Which of 15 point defects in crystals that contain titanium has a change in volume per atom of 0.622 %, to within 0.100 %? We calculate the change in volume per atom with rVV10 in the unnamed code, one candidate at a time. The distance to the site's neighbours of each candidate is known from earlier calculations and is listed below.

| candidate | crystal structure | defect | mean distance to neighbours (Å) |
|---|---|---|---|
| TiNbSe | P4/nmm | P-doped, cell of 24 atoms | 2.5304 |
| TiPBr | P3m1 | C-doped, cell of 27 atoms | 1.9730 |
| Zr2TiWTe8 | P-1 | Sc-doped, cell of 36 atoms | 2.8931 |
| TiMo3S8 | P-6m2 | W-doped, cell of 48 atoms | 2.4404 |
| Zr3TiSe3S5 | P3m1 | 6.67% Cl | 2.7311 |
| Ti2Sn3Se4S6 | P3m1 | As-doped, cell of 45 atoms | 2.7466 |
| TiSe5 | Cmcm | 3.33% Bi | 2.9506 |
| TiMo3Te2Se6 | Imm2 | P-doped, cell of 24 atoms | 2.3952 |
| ZrHfTiS6 | P3m1 | Sb-doped, cell of 36 atoms | 2.8798 |
| Hf2TiTaSe8 | C2/m | Te-doped, cell of 36 atoms | 2.8627 |
| Zr3TiTe7Se | P3m1 | I-doped, cell of 36 atoms | 3.0325 |
| TiVSn2Se8 | Cm | As-doped, cell of 24 atoms | 2.6493 |
| TiS2 | CdI2 type | Se-doped, cell of 27 atoms | 2.5901 |
| Ti3WTe8 | P-6m2 | As-doped, cell of 48 atoms | 2.5849 |
| TiMoSe2S2 | P3m1 | As-doped, cell of 24 atoms | 2.5790 |

For point defects in crystals that contain titanium, previous results suggest that the change in volume per atom is mostly larger where the distance to the site's neighbours is larger. The choice is guided by this.

We start with P-doped TiNbSe, whose change in volume per atom comes out as -1.261 %.

The value is below the target, so we turn to a crystal with a larger distance to the site's neighbours. For I-doped Zr3TiTe7Se, at 3.0325 Å, the result is 0.749 %.

A linear estimate based on the last two results suggests a distance to the site's neighbours of about 3.0008 Å. We therefore calculate TiSe5 with 3.33% Bi, whose distance to the site's neighbours of 2.9506 Å is the nearest remaining, and find 0.664 %.

This is the crystal we were looking for, and the search ends here.